This search aimed to find the strain along [0001] under uniaxial stress that brings the band gap of Cs2O (R-3m) to 0.511 eV, within 0.004 eV. All runs used PBE in the unnamed plane-wave code. Only the settings -2, -1, 0, +1 and +2 % were available for the runs.

The search began at 0 %. The result was 0.522 eV. The value was above the target. Since the direction was not yet known, we tried −1 % next and got 0.547 eV.

This moved away from the target. We went to the other side, to +1 %, and got 0.503 eV. We found no setting that hit 0.511 eV within the tolerance. The neighbouring settings 0 % and +1 % fell on either side of it, and the closer result came from +1 %, at 0.503 eV. A straight line through both results crossed the target near +0.6 %.